# Mean nearest-neighbour distance of MgZnSeS (P3m1) and the share of Mg replaced by Sn required for a given value

The mean nearest-neighbour distance of MgZnSeS (P3m1) is to be brought to 2.49 Å, within 0.01 Å, by adjusting the share of Mg replaced by Sn. Each run is a PET-OMat-S calculation in UPET. Calculations are available at the following settings only: 0, 33.3, 66.7 and 100 %.

The search begins at 100 %, which gives 2.53 Å. At the extreme setting used first, the value was too high. This leaves only the settings on one side to be tried. The run at 66.7 % gives 2.51 Å. A straight line through the last two runs reaches the target at about 33 %. The nearest available setting, 33.3 %, gives 2.48 Å. This falls within the tolerance of the target, so the search ends.